### Using strain along [100] under uniaxial stress to steer Ga2PN (P-4m2) toward a chosen maximum zone-centre phonon frequency without LO shift

The aim is to find the strain along [100] under uniaxial stress at which Ga2PN (P-4m2) has a maximum zone-centre phonon frequency without LO shift of 480.8 cm⁻¹, to within 0.9 cm⁻¹. The runs use PBE in VASP 6.6.1. The settings available for the runs are -3.6, -2.4, -1.2 and 0 %, and no others.

First setting: 0 %. Result: 474.8 cm⁻¹. The value from the first run, made at the extreme setting, is too low. With only one direction left, we take -1.2 % next. The result is 481.4 cm⁻¹. That is within the tolerance, and the search ends after two runs. The runs, interpolated, would give exactly 480.8 cm⁻¹ at about -1.09 %.